Calculations with PET-OMAD-S in UPET 0.3.1 are used to establish the biaxial strain in its plane that gives ZrHfTiSe6 (single layer) a film height of 3.33 Å, to within 0.01 Å. The available settings are restricted to -2.4, -1.2, 0, +1.2 and +2.4 %.

The search is begun at -1.2 %, where 3.29 Å is found.

This is too low. Since one run does not show which direction to take, a second run is made at 0 %, giving 3.25 Å.

The last two runs, joined by a straight line, put the target at roughly -2.4 %. The run is made at -2.4 %, the nearest available setting, and gives 3.34 Å.

The target of 3.33 Å is thus reached within the tolerance, and the search ends here.

The following table lists every run mentioned in the preceding text, in the sequence in which the runs were made.

```
strain (%)	height (Å)
-1.2	3.29
0	3.25
-2.4	3.34
```